The goal: among 10 crystals of four elements, find a formation energy of -1.079 eV/atom. Within 0.060 eV/atom is fine. The formation energy comes from PBEsol, run in GPAW 26.7.0, candidate by candidate.

What we know going in is the mean atomic mass of every candidate:

```
candidate            mean atomic mass (u)
ZrHfPb2O6 (Pmm2)                    78.01
Cu2HgSnSe4 (I-4)                    95.28
AlIn4Sb4P (P4mm)                   100.43
Co2Pd2Si3Ge (Pm)                    60.95
Pd3Pt2Si3Ge2 (P3m1)                 93.89
Ta4CoRuMo2 (R-3m)                  134.46
MgZn2CdS4 (Pm)                      49.46
K2NaGaCl6 (Fm-3m)                   38.36
Hg3PtTeSe3 (P4/mmm)                145.17
TiAlCuIr (F-43m)                    82.65
```

Earlier results on crystals of four elements tell us something. Mean atomic masses and formation energies mostly rise together there. A higher mean atomic mass points to a higher formation energy. That guides the search. First candidate: K2NaGaCl6. Result: -1.648 eV/atom. That's below the target. We go for a higher mean atomic mass: Co2Pd2Si3Ge, with 60.95 u. Result: -0.573 eV/atom. Linear estimate: a mean atomic mass of about 50.32 u. Closest remaining: MgZn2CdS4, at 49.46 u. Value: -0.916 eV/atom. That was three runs in total. Put the results next to the search rule and we get a window for the mean atomic mass, from 38.36 u to 49.46 u. None of the untried crystals fits in that window. The nearest value we saw was for MgZn2CdS4: -0.916 eV/atom.